We want the strain along [100] under uniaxial stress that brings the maximum zone-centre phonon frequency without LO shift of GeSnO4 (Cmmm) to 905.65 cm⁻¹, to within 1.00 cm⁻¹. Calculations with rigid-ion Morse in LAMMPS are used to find it. The workflow can run calculations only at -0.8, 0, +0.8 and +1.6 %.

We start at 0 % and obtain 917.36 cm⁻¹. This is above the target, and one run does not show which way to go, so a second run is made at +0.8 %. It gives 910.86 cm⁻¹. Fitting a straight line to the last two runs places the target at about +1.44 %. We take +1.6 %, the nearest available setting, which yields 905.38 cm⁻¹. The result is within the tolerance, which ends the search.